**Search over biaxial strain in the (001) plane for a specified density of SiGe5Sn4 (Imm2)**

Using r2SCAN in the unnamed plane-wave code, runs on SiGe5Sn4 (Imm2) are made at several values of biaxial strain in the (001) plane until the density comes to 5.24 g/cm³, within 0.02 g/cm³. Calculations could be carried out only at the following settings: -1.5, 0, +1.5 and +3 %.

The first run, at 0 %, gave 5.28 g/cm³. Given that stretching a crystal usually lowers its density, a value that is too high indicates on which side the next setting should lie. Accordingly, +1.5 % was chosen and gave 5.18 g/cm³. The target of 5.24 g/cm³ is bracketed by the results for 0 % and +1.5 %, which are neighbours among the available settings. Both miss the tolerance, so no setting is accepted. The result for 0 % is the closest, at 5.28 g/cm³. By linear interpolation the target would be reached at about +0.6 %.